# Which of the crystals of two elements reaches the wanted shear modulus?

This page follows a search among 9 crystals of two elements for a shear modulus of 16.20 GPa, within 4.00 GPa. Each candidate gets its own RPBE calculation in SIESTA. Earlier calculations give the volume per atom for every candidate, as the following table shows.

```
candidate    structure  volume per atom (Å³)
TiO2             Fd-3m                 25.03
HfN        zinc blende                 15.08
HfN          NiAs type                 12.45
GaAs              Pa-3                 23.29
In2O3             R-3c                 13.88
CdTe          wurtzite                 37.34
RhW             P4/mmm                 15.14
CoAu            P4/mmm                 15.23
AlRu         CsCl type                 13.79
```

For crystals of two elements, earlier results link a larger volume per atom to a lower shear modulus in most cases, and we pick candidates accordingly. We start with GaAs, which gives 38.28 GPa. The result is too high. Next comes TiO2, whose volume per atom is larger at 25.03 Å³, and it yields 16.83 GPa. So this crystal is the one we look for, found after two runs.